GaAlAs2 (P-4m2): share of As replaced by Sb required for a target lattice parameter a

The task is to find the share of As replaced by Sb that brings the lattice parameter a of GaAlAs2 (P-4m2) to 4.2786 Å, within 0.0200 Å, with PET-MAD-S 1.6 calculations in UPET. Calculations are available only at 0, 25, 50, 75 and 100 %.

The first run, at 100 %, gives 4.3600 Å.
The value from the first run, made at an extreme setting, exceeds the target. With the search thus confined to one side, 50 % follows and gives 4.1907 Å.
By a linear estimate from the last two runs, the target lies at about 76 %. The nearest setting, 75 %, yields 4.2717 Å.
This falls within the tolerance, which concludes the search.